15 crystals that contain tellurium are candidates. Target formation energy: -0.312 eV/atom, within 0.030 eV/atom. Each is calculated in turn with LDA in SIESTA.

The candidates, with mean atomic mass as already known:

| candidate | mean atomic mass (u) |
|---|---|
| Sc2Sb2Te3 (R-3m) | 102 |
| Hg2TeS (Pmmn) | 140 |
| WMoTeSe3 (P3m1) | 107 |
| Al4Ga2In2Te3Se5 (Pm) | 78 |
| MgSnTeSe (P-6m2) | 87 |
| Cd4TeS3 (Cm) | 84 |
| AuPb2SbTe5 (P3m1) | 152 |
| ZrHfTeSe3 (Pm) | 106 |
| Al2Ga5InTe8 (P3m1) | 96 |
| ZnTe (wurtzite) | 96 |
| Mg2ZnTeSe2 (Immm) | 67 |
| InCdAsTe (R3m) | 107 |
| Pb4Te2SeS (P4/mmm) | 149 |
| ZnCd2Te2S (Imm2) | 96 |
| Bi8Te9 (R-3m) | 166 |

Among crystals that contain tellurium, a higher mean atomic mass has mostly gone with a higher formation energy in earlier results. The choice follows this. First candidate: Cd4TeS3, formation energy -0.558 eV/atom. The value lies below the target, and a candidate with a higher mean atomic mass is taken: InCdAsTe (107 u), which gives -0.214 eV/atom. Linear estimate from the last two results: mean atomic mass about 100 u. Closest remaining is Sc2Sb2Te3, at 102 u, giving -0.210 eV/atom. The result for Sc2Sb2Te3 goes the wrong way. Mean atomic mass does not decide everything. Search goes on. To bring the result down, Al2Ga5InTe8 was tried, having a lower mean atomic mass of 96 u. It gives -0.315 eV/atom. This crystal lies within tolerance of the target, and the search is complete.